### Search over biaxial strain in its plane for a target band gap of BN (single layer)

It is to be determined at which biaxial strain in its plane the band gap of BN (single layer) is 4.581 eV, with a tolerance of 0.009 eV. PBE calculations in CP2K 2026.2 are used for this. The choice of setting is confined to 0, +0.75, +1.5 and +2.25 %, as runs cannot be performed anywhere else.

A first run was made at +1.5 %, giving 4.529 eV. A second run at +0.75 % was needed, because the value was too low and one run alone gives no direction. It yielded 4.587 eV. This agrees with the target of 4.581 eV within the tolerance. The search is therefore completed, after two runs. The setting that would give exactly 4.581 eV is estimated at about +0.828 % by interpolation between the runs.